### Biaxial strain in the (0001) plane as a means of setting the volume per atom of In2O3 (R-3c)

For In2O3 (R-3c), we seek the biaxial strain in the (0001) plane that yields a volume per atom of 12.997 Å³ to within 0.030 Å³, by means of PBE calculations in VASP. No settings other than -2, -1, 0, +1 and +2 % were included in the calculations.

At 0 %, the first run returns 13.277 Å³. The present value is too high. Because stretching a crystal usually gives it more volume, the appropriate next setting is -1 %, and this yields 13.146 Å³.

The last two runs, joined by a straight line, indicate a setting of about -2.1 %. The nearest available choice is -2 %, returning 13.017 Å³. The target is reproduced within the tolerance, and the search terminates at this point.